Biaxial strain in the (100) plane and the band gap of CrF2 (P2_1/c)

At which biaxial strain in the (100) plane does the band gap of CrF2 (P2_1/c) reach 1.39 eV, within 0.01 eV? r2SCAN+rVV10 calculations in the unnamed plane-wave code answer this. The answer is limited to the computed settings, which are -1.2, 0, +1.2 and +2.4 %.

A first calculation at -1.2 % yields 1.47 eV. A value above the target at the end of the range leaves only one direction open. The run with 0 % comes next and gives 1.39 eV. With this run the target of 1.39 eV is reached within the tolerance, after two runs in all.